We want to know at which share of Be replaced by Zr the lattice parameter a of Be (hcp) comes to 2.28 Å, allowing 0.05 Å either way. PET-OMAD-S calculations in UPET will tell us. Keep in mind that runs exist for 0, 16.7, 83.3 and 100 % only.

At 16.7 %, the first calculation gives 2.41 Å. The value lies above the target, and one run alone does not show the direction. So we also calculate at 0 % and get 2.26 Å. That is close enough to the target of 2.28 Å, and we stop after two runs. For exactly 2.28 Å, interpolating between the runs gives a setting of about 2.2 %.